# A crystal with the wanted minimum direct gap among crystals that contain bromine

Among 8 crystals that contain bromine, I look for one with a minimum direct gap of 0.73 eV, within 0.10 eV, calculating one candidate at a time with PW91 in GPAW 26.7.0. From earlier calculations, the candidates have the following values of mean nearest-neighbour distance.

| candidate | mean nearest-neighbour distance (Å) |
|---|---|
| CsBr (CsCl type) | 3.79 |
| Cs4I3Br (Im-3m) | 3.98 |
| Cs2SnBr6 (Fm-3m) | 2.95 |
| LiNiBrO6 (P312) | 1.89 |
| CsPbBr3 (cubic perovskite) | 3.25 |
| CaPdBr6 (R-3) | 2.58 |
| Sr2H2BrCl (P4mm) | 2.71 |
| CsCdBr3 (cubic perovskite) | 3.03 |

Among crystals that contain bromine, a larger mean nearest-neighbour distance mostly goes with a larger minimum direct gap, according to earlier results. That guides which candidate I try.

Cs4I3Br goes first, at 3.78 eV.

Too high, so I move to a smaller mean nearest-neighbour distance. CaPdBr6 has 2.58 Å and comes out at 0.75 eV.

That is within the tolerance, so this is the crystal the search was for.